For Fe3Ni2 (P4/mmm), the biaxial strain in the (100) plane is sought at which the density equals 8.45 g/cm³ within a tolerance of 0.01 g/cm³. The calculations are done with PET-OMat-S in UPET 0.3.1. Only the settings -0.75, 0, +0.75 and +1.5 % are available for the runs.

The search begins at 0 %, where the result is 8.36 g/cm³. The current value is too low. It is known that stretching a crystal usually lowers its density, so the search continues with -0.75 %, which yields 8.45 g/cm³. The target is thus met within the tolerance, and the search concludes after two runs.